**Finding the pressure that gives InBP2 (R3m) a target change in volume per atom**

I wanted to find the pressure at which InBP2 (R3m) has a change in volume per atom of -1.971 %, give or take 0.300 %, and used PBE+D3 in CP2K to get there. The only settings I can do runs at are 1.5, 3, 4.5 and 6 GPa.

I started at 6 GPa and got -6.923 %. A run at one limit of the range gave a value that is too low. The search can only move inward from there. Next comes 4.5 GPa, with a result of -5.332 %. From a linear estimate on the last two runs, the target should be at about 1.3 GPa. I went with 1.5 GPa, the nearest option, and it gives -1.886 %. Since this is within the tolerance, I ended the search here.